## Mean nearest-neighbour distance among crystals that contain gold

Using MACE-MPA-0 in MACE, the mean nearest-neighbour distance of 12 crystals that contain gold is calculated one candidate at a time until one lies within 0.0300 Å of 2.6015 Å.

The following table lists the mean atomic mass of each candidate, which is already available.

```
candidate  structure  mean atomic mass (u)
Al12Ag3Au      Im-3m                    53
LaAl3Au         I4mm                    83
AgAu          P4/mmm                   152
Ni2AuPb      Heusler                   130
ScZnAuC2       P-4m2                    66
Au3Mo          Fm-3m                   172
HfAu2         I4/mmm                   191
InAuO2      P6_3/mmc                    86
AgAu5            R32                   182
CoAu          P4/mmm                   128
In2AgAu         P3m1                   134
LaAu2Sn      Heusler                   163
```

The choice is guided by earlier results for crystals that contain gold, in which a higher mean atomic mass mostly coincides with a larger mean nearest-neighbour distance.

1. A first calculation for In2AgAu gives 2.8845 Å.
2. The result exceeds the target. The next candidate therefore has a lower mean atomic mass: InAuO2 (86 u), which gives 2.1111 Å.
3. A straight line through the last two results puts the target at a mean atomic mass of about 116 u. Of the remaining candidates, CoAu comes nearest (128 u) and gives 2.7346 Å.

For the target of 2.6015 Å, the computed values and the search rule place the required mean atomic mass between 86 u and 128 u. No remaining candidate has mean atomic mass in this range, so the search was stopped after three runs. The nearest value obtained was 2.7346 Å, for CoAu.